To find which of 12 crystals that contain sulfur comes within 0.020 Å of a mean nearest-neighbour distance of 3.039 Å, I ran PET-MAD-S 1.6 in UPET for one candidate at a time.

The mean atomic mass of each candidate is already known and is listed below.

```
candidate,structure,mean atomic mass (u)
CdSbS2Br,C2/m,75.6
Sn2SN2,P6_3/mmc,59.5
Sr3Nb2S7,C2/m,56.1
LaS,rock salt,85.5
NbGaS4,R-3m,48.5
Sr2SnS4,Ama2,60.3
Pb5Te3S2,I4/mmm,148.3
MgZnSeS,Pm,50.2
CdHgSeS,Pmm2,106.0
CaLa2S4,I-42d,63.7
CdPb3Te3S,Pmm2,143.6
GaInS3,R3c,56.1
```

Earlier results for crystals that contain sulfur point to a rule that holds for most of them: a higher mean atomic mass goes with a larger mean nearest-neighbour distance. The candidates were picked on that basis.

CdHgSeS comes first. The calculation gives 2.589 Å. Below the target. Pb5Te3S2 has a higher mean atomic mass, 148.3 u, and gives 3.029 Å. So this crystal is the one that was wanted, and no further candidates need to be checked.